At which biaxial strain in the (010) plane does the in-plane stress of Sc2ZrAs2S2 (Pmmm) come to −6.9 GPa, within 0.6 GPa? Calculations with SevenNet-l3i5 in SevenNet 0.13.0 answer this. Calculations can be run only at the following settings: -3, -1.5, +1.5 and +3 %.

The first run, at +3 %, gives 4.9 GPa. The value so far is too high. Since more stretching needs more tensile stress, the next run moves to −1.5 %, which gives −3.1 GPa. A straight line through the last two runs reaches the target at about −3.6 %. The nearest available setting is −3 %, which gives −6.6 GPa. The value falls within the tolerance of the target, which completes the search in three runs.

A complete record of the runs, kept in the order in which they were made, is given below.

```json
[
  {"strain (%)": 3, "in-plane stress (GPa)": 4.9},
  {"strain (%)": -1.5, "in-plane stress (GPa)": -3.1},
  {"strain (%)": -3, "in-plane stress (GPa)": -6.6}
]
```